**A crystal with the target volume per atom among crystals of space group P6_3/mmc**

I looked for a crystal among 12 crystals of space group P6_3/mmc with a volume per atom of 10.89 Å³, within 0.80 Å³, calculating the volume per atom for one candidate at a time with PBEsol in VASP 6.6.1. The mean atomic mass of each candidate is already known and is listed in the following table.

| candidate | mean atomic mass (u) |
|---|---|
| Ge2Sn | 87.99 |
| InSe | 96.90 |
| MoTe2 | 117.05 |
| LiPdF3 | 34.07 |
| NaH | 12.00 |
| Sc3Al | 40.46 |
| GeSn2 | 103.35 |
| NaI | 74.95 |
| CaSe | 59.52 |
| In2Sb | 117.13 |
| LiF | 12.97 |
| Ti3Si | 42.92 |

In earlier results for crystals of space group P6_3/mmc, the ones whose mean atomic mass is higher mostly have a volume per atom that is larger. This trend, which I apply only within crystals of space group P6_3/mmc, guided the choice.

1. For the first candidate, Ge2Sn, the calculation gives 21.05 Å³.
2. The value is above the target. Moving to a lower mean atomic mass, I calculated Ti3Si, whose mean atomic mass is 42.92 u, and found 15.09 Å³.
3. Because this is too high, I picked LiF next, with a lower mean atomic mass (12.97 u). The calculation yields 9.38 Å³.
4. Because this is too low, I picked LiPdF3 next, with a higher mean atomic mass (34.07 u). The calculation yields 13.77 Å³.

Based on the results so far and the rule that guided the search, the crystal I was looking for should have a mean atomic mass between 12.97 u and 34.07 u. None of the candidates I had not yet tried falls in that range, so I ended the search after four runs. The closest result was that of LiF, with 9.38 Å³.